Here we look for the biaxial strain in the (001) plane at which the density of TiH (P4_2/mmc) equals 3.99 g/cm³, within 0.01 g/cm³, based on PW91 calculations in SIESTA. Runs are available only at the following settings: -1.5, 0, +1.5 and +3 %.

Starting at -1.5 %, the calculation gives 4.12 g/cm³. At this point the value is too high. We know that stretching a crystal usually lowers its density. Following that, the next choice is 0 %, and the result is 4.05 g/cm³. A linear estimate from the last two runs points to about +1.3 %. The run is made at +1.5 %, the nearest available setting, and yields 3.99 g/cm³. This result is close enough to the target of 3.99 g/cm³, and the search stops after three runs.